At which strain along [111] under uniaxial stress does the density of AlNi (CsCl type) reach 5.810 g/cm³, within 0.007 g/cm³? I answer this question with calculations using PW91 in GPAW. The available data are limited to the settings -2, -1, 0, +1 and +2 %.

The first run, at −1 %, gives 5.913 g/cm³. It is known that stretching a crystal usually lowers its density. With the current value too high, this points me towards 0 %, where the result is 5.879 g/cm³. A straight line through the last two runs reaches the target at about +2.0 %. The nearest available setting is +2 %, and there I obtain 5.811 g/cm³. The result falls within the tolerance, and three runs were enough to reach it.